Among 12 crystals of space group R3m that contain sulfur, we look for one with a basal-plane lattice thermal conductivity at 300 K of 4.9 W/(m K), to within 0.6 W/(m K). Calculations use PBEsol in the unnamed plane-wave code, one candidate per run. For each candidate, the mean atomic mass is known in advance:

| candidate | mean atomic mass (u) |
|---|---|
| Zn5Cd2S7 | 55 |
| CuInS2 | 61 |
| Cd2TeS | 96 |
| Mg2Cd2TeS3 | 62 |
| Zn5Te2Se2S | 77 |
| CuGeAsS | 61 |
| Zn3CdSeS3 | 60 |
| Zn5TeSeS3 | 63 |
| Al4CdAs4S | 55 |
| Zn5Cd2Te6S | 96 |
| Zn5Se4S | 67 |
| Zn2TeS | 73 |

Earlier results for crystals of space group R3m that contain sulfur point to a trend. A higher mean atomic mass mostly comes with a lower basal-plane lattice thermal conductivity at 300 K, so we pick candidates accordingly. First up is Zn5TeSeS3, which gives 10.5 W/(m K). That result is too high, so a crystal with a higher mean atomic mass comes next: Zn5Te2Se2S, whose mean atomic mass is 77 u. It gives 9.7 W/(m K). The value is above the target. A higher mean atomic mass is therefore sought, and Cd2TeS (96 u) is calculated next, giving 4.7 W/(m K). That matches the target within the tolerance. This crystal is the one we were looking for.